HgSe (zinc blende): reaching a target electron affinity by varying the thickness of a film with (110) faces

For HgSe (zinc blende), we look for the thickness of a film with (110) faces that brings the electron affinity to 4.43 eV, allowing a tolerance of 0.04 eV. Each run is a PBEsol+D3 calculation in PySCF 2.15.1. We take the crystal structures as relaxed earlier with r2SCAN. The settings open to us are limited to 4.3, 6.5, 8.7 and 10.9 Å, so only these can be considered.

At 8.7 Å, the first calculation yields 4.57 eV. The result exceeds the target, and we do not yet know which way to go. So we try 6.5 Å, where the value is 4.45 eV. That lies close enough to the target of 4.43 eV, and the search is complete after two runs.